I looked for a crystal among 10 tin-doped crystals that contain oxygen whose change in volume per atom is 4.8 % to within 0.1 %, computing one at a time with rigid-ion Morse in LAMMPS.

Earlier calculations give the distance to the site's neighbours of each candidate:

| candidate | crystal structure | defect | mean distance to neighbours (Å) |
|---|---|---|---|
| Ba2SiO4 | Pnma | Sn-doped, cell of 28 atoms | 1.88 |
| SrTiO3 | cubic perovskite | Sn-doped, cell of 40 atoms | 2.03 |
| Mg2SiO4 | spinel | Sn-doped, cell of 56 atoms | 1.91 |
| CaGe2O5 | Pbam | Sn-doped, cell of 32 atoms | 2.01 |
| TiO2 | P4_2/mnm | Sn-doped, cell of 24 atoms | 2.04 |
| ZrO2 | P2_1/c | Sn-doped, cell of 24 atoms | 2.16 |
| Zn2SiO4 | I-42d | Sn-doped, cell of 28 atoms | 1.91 |
| MnGeO3 | R-3 | Sn-doped, cell of 40 atoms | 2.01 |
| BaAl2Si2O8 | P-3 | Sn-doped, cell of 39 atoms | 1.89 |
| MgSiO3 | R32 | Sn-doped, cell of 40 atoms | 2.02 |

The choice uses a trend from earlier results for tin-doped crystals that contain oxygen: where the distance to the site's neighbours is larger, the change in volume per atom is mostly smaller.

First up: Sn-doped MgSiO3, giving 3.5 %. As the value fell short of the target, Sn-doped Zn2SiO4, whose distance to the site's neighbours is smaller at 1.91 Å, was calculated next and gave 4.0 %. Too low. A smaller distance to the site's neighbours should help, so the next candidate is Sn-doped Ba2SiO4, with a distance to the site's neighbours of 1.88 Å. It gives 4.8 %. This crystal fits, so the search stops.